### A search through selenium-doped crystals that contain chlorine for a wanted maximum gap near the Fermi level

To find the crystal among 10 selenium-doped crystals that contain chlorine whose maximum gap near the Fermi level is 3.1 eV, within 0.1 eV, the candidates were calculated one by one with VASP at the PBE level.

The following table summarises the change in volume per atom of each candidate as known from earlier calculations.

| candidate | crystal structure | defect | change in volume (%) |
|---|---|---|---|
| NaAgCl2 | P2/m | Se-doped, cell of 24 atoms | 1.2 |
| KNaCl2 | P4/mmm | Se-doped, cell of 32 atoms | 1.5 |
| Mg2PCl | R3m | Se-doped, cell of 28 atoms | 0.7 |
| K4NaCl5 | R-3m | Se-doped, cell of 30 atoms | 1.5 |
| NaCl | rock salt | Se-doped, cell of 32 atoms | 1.7 |
| Cs2HfCl6 | Fm-3m | Se-doped, cell of 36 atoms | 0.8 |
| NaLiCl2O8 | Amm2 | Se-doped, cell of 24 atoms | 4.8 |
| LiCl | wurtzite | Se-doped, cell of 36 atoms | 1.6 |
| Cs2LiCl3 | Cmcm | Se-doped, cell of 24 atoms | 2.0 |
| Na2HCl | C2/m | Se-doped, +0.5% biaxial strain in the (10-10) plane, cell of 36 atoms | 1.5 |

Earlier results for selenium-doped crystals that contain chlorine show that those with a larger change in volume per atom mostly also have a larger maximum gap near the Fermi level, and this trend was used to guide the choice of candidates.

I started with Se-doped NaLiCl2O8, and its maximum gap near the Fermi level comes out as 4.3 eV. The result is too high, which points to a smaller change in volume per atom. The next candidate is therefore Se-doped Cs2LiCl3, with a change in volume per atom of 2.0 %, and it gives 3.3 eV. Since the result is too high, I chose a crystal with a smaller change in volume per atom next, namely Se-doped NaCl (1.7 %), and it gives 3.6 eV. The value for Se-doped NaCl moved away from the target instead of toward it, so the change in volume per atom is not the whole story, and further candidates were tried. Because the last result is too high, Se-doped KNaCl2 was taken next, as its change in volume per atom of 1.5 % is smaller, and the calculation gives 3.1 eV. Since this result lies within the tolerance, this crystal is the one being looked for, and the search was complete after four runs.